The aim is to find which of 12 crystals that contain niobium has a density of 8.260 g/cm³, within 0.300 g/cm³. The density is calculated for one candidate at a time, with PET-OMAD-S in UPET. The table below gives the known mean atomic mass for every candidate.

| candidate | structure | mean atomic mass (u) |
|---|---|---|
| Nb2SnC | P6_3/mmc | 79.13 |
| Ba2NbBiO6 | P4/mmm | 67.25 |
| NbW2MoSi8 | P2/m | 65.10 |
| Nb2MoB6 | R-3m | 38.51 |
| Zr2NbC3 | Immm | 51.90 |
| Hf2TiNbSi4 | Pmmm | 76.26 |
| NbW | Fd-3m | 138.37 |
| TaNbSb4 | P2/c | 126.82 |
| Nb3Si | Cu3Au type | 76.70 |
| Zr3NbN4 | P-6m2 | 52.83 |
| TaNbW2 | P2/m | 160.38 |
| NbVMo2O8 | P2/m | 38.65 |

Earlier results for crystals that contain niobium point to a relation between mean atomic mass and density. A higher mean atomic mass mostly comes with a higher density. The search is guided by this relation. Beginning with Nb2MoB6, the calculated density is 7.154 g/cm³. A result that is too low calls for a higher mean atomic mass. The candidate Zr3NbN4 has 52.83 u. It yields 7.710 g/cm³. A straight line through the last two results puts the target at a mean atomic mass of about 67.00 u. Of the crystals left, Ba2NbBiO6 comes nearest (67.25 u) and gives 7.168 g/cm³. The result for Ba2NbBiO6 moved away from the target, against the rule of thumb. The mean atomic mass is therefore not all that counts. Being below the target, this calls for a candidate with a higher mean atomic mass. Nb2SnC, at 79.13 u, gives 8.452 g/cm³. This crystal is therefore the one that was sought.